For TiWSi2 (Pmc2_1), the strain along [001] under uniaxial stress is varied until the mean nearest-neighbour distance comes to 2.490 Å, within 0.001 Å. The calculations use PBEsol in VASP. Runs are possible at -2, -1, 0, +1 and +2 % only.

A first calculation at 0 % yields 2.484 Å. Since one run cannot show the direction, and the value is below the target, the next run is at −1 %. It yields 2.490 Å. This is within the tolerance, and the search ends after two runs.